### Which of the crystals that contain sulfur has the wanted minimum direct gap

Our goal is a crystal with a minimum direct gap of 2.323 eV, allowing 0.070 eV either way. There are 10 crystals that contain sulfur to choose from, and each calculation, done with PBEsol in VASP, covers one of them.

The candidates and their known mean atomic mass are as follows.

```
candidate    structure  mean atomic mass (u)
ZrHfS4              Pc                  66.3
GaCd2CuS4        I-42m                  60.8
CdSO4           Pmn2_1                  34.7
Zn3BeSeS3          R3m                  47.5
Zr3HfS8           Amm2                  59.1
MgZn3S4         Pmn2_1                  43.6
Zn2Sn2SeS3        P3m1                  67.9
Mg3Zn3Se2S4         Cm                  46.3
KGaTeS             R3m                  67.1
Zn6TeSe3S2          C2                  68.4
```

For crystals that contain sulfur, earlier results show the mean atomic mass and the minimum direct gap mostly moving in opposite directions, so a higher mean atomic mass suggests a smaller minimum direct gap. That guides our choice.

The first candidate is GaCd2CuS4. Its minimum direct gap comes out as 0.599 eV. Being below the target, the result points to a lower mean atomic mass. For CdSO4 (mean atomic mass 34.7 u), the calculation gave 3.502 eV. The last two results define a straight line that meets the target at a mean atomic mass of around 45.3 u. The nearest remaining crystal is Mg3Zn3Se2S4 (46.3 u), which gives 1.581 eV. Using a linear estimate through the last two points, we aim for a mean atomic mass of about 41.8 u. That leads us to MgZn3S4, with 43.6 u, and the result is 2.357 eV. That matches the target of 2.323 eV, so the search ends with this crystal.